**Matching a target minimum direct gap within crystals that contain oxygen**

Which of 16 crystals that contain oxygen has a minimum direct gap of 0.955 eV within 0.200 eV? The minimum direct gap is calculated with PBEsol+D3 in GPAW, one candidate at a time. The calculations use structures previously relaxed with PBEsol.

The table gives the known mean atomic mass of each candidate.

```
candidate	mean atomic mass (u)
SiGeO4 (Cmmm)	27.45
Al2GaInO6 (Pm)	33.45
Al3InSn2O8 (Cm)	40.08
MgZn2O3 (P3m1)	33.84
Mg2SiO4 (P-3m1)	20.10
SnSiO4 (P2_1/c)	35.13
Ba2LiInO4 (P4/mmm)	57.55
Si3GeO8 (C2)	23.74
SnO2 (P4_2/mnm)	50.24
Cu4SeO (P-43m)	58.19
SiO2 (P6_222)	20.03
SnSiO4 (P2_1)	35.13
K2CuAuO4 (Amm2)	50.34
TeH2O3 (P1)	29.60
ZnSO4 (F-43m)	26.91
GaInO3 (C2/m)	46.51
```

The choice uses the trend found earlier for crystals that contain oxygen: a higher mean atomic mass mostly comes with a smaller minimum direct gap.

1. Al2GaInO6 comes first and gives 1.958 eV.
2. A higher mean atomic mass should lower the result, so GaInO3 (46.51 u) is calculated next, giving 1.539 eV.
3. Since the result is too high, we turn to a higher mean atomic mass and take K2CuAuO4 (50.34 u). It gives 0.981 eV.

It is thus the crystal sought, identified after three runs.